Picking one of the crystals of space group R-3 by its band gap

Among 10 crystals of space group R-3, I looked for one with a band gap of 1.6 eV to within 0.2 eV. The calculations were done with PBE in Quantum ESPRESSO, one candidate at a time. The crystal structures were relaxed beforehand with a different method, PBEsol.

For every candidate the mean atomic mass is already available, as shown in the following table.

```
candidate,mean atomic mass (u)
Li2TaNbSe6,76.2
Li2NbBiSe6,79.0
TaNbAg2O6,58.6
BaCu2Bi2O8,62.3
AlRuBi2O6,64.2
LiBrF6,25.1
Li2TaNbO6,38.4
CdTiO3,41.7
CaMgC2O6,18.4
PdPt3Se8,110.3
```

Among crystals of space group R-3, a higher mean atomic mass has mostly gone with a smaller band gap in earlier results. That helped decide which candidate to try.

Starting with CdTiO3, the result was 3.1 eV. Too high, so the search moved to a higher mean atomic mass. The next candidate, BaCu2Bi2O8 with 62.3 u, gave 0.0 eV. The linear estimate from the last two results is a mean atomic mass of about 51.7 u. The remaining candidate nearest to that is TaNbAg2O6, at 58.6 u, and it gave 1.5 eV. That matches the target of 1.6 eV within the tolerance, so this is the crystal I was looking for. It took three runs to find it.